Calculations with r2SCAN+D3(BJ) in GPAW show at which biaxial strain in the (0001) plane the effective hole mass of Ga5In3Se6S2 (P3m1) comes to 0.386 mₑ, within 0.005 mₑ. We can compute results at -1, 0, +1 and +2 %, and at no other setting.

A first run at 0 % gives 0.352 mₑ. This value is too low. With only one run, the direction is open. A second run at +1 % gives 0.325 mₑ. The last two runs define a straight line. It meets the target near -1.3 %. The nearest setting we can use is -1 %, which gives 0.384 mₑ. The run at -1 % gives 0.384 mₑ, close enough to 0.386 mₑ. In total, three runs were needed.